The aim was to find which of 11 crystals of space group P-4m2 had a maximum atomic spin moment of 0.53 μB, within 0.10 μB. The maximum atomic spin moment was calculated for one candidate at a time with PBEsol in Quantum ESPRESSO.

The candidates, with their mean nearest-neighbour distance from earlier calculations, were as follows.

| candidate | mean nearest-neighbour distance (Å) |
|---|---|
| MnCo3Ni3Pt | 2.487 |
| Y2Mn2S3O3 | 2.177 |
| Y2Fe2S3O3 | 2.134 |
| MgCuO2 | 1.955 |
| MnCo4Ni3 | 2.434 |
| CrAl2FeGe2 | 2.501 |
| MnCoPd3Pt3 | 2.699 |
| MgMn3Te4 | 2.686 |
| MnCoCu3Pd3 | 2.602 |
| KVCuN2 | 2.130 |
| CoNi3PdPt3 | 2.555 |

Among crystals of space group P-4m2, earlier results had shown that the maximum atomic spin moment was mostly larger where the mean nearest-neighbour distance was larger. The candidates were picked with this in mind.

Y2Fe2S3O3 came first and gave a maximum atomic spin moment of 1.69 μB. Too high, so the search moved to a smaller mean nearest-neighbour distance, choosing MgCuO2 at 1.955 Å. It gave 0.55 μB. This crystal met the target within the tolerance, so the search ended here.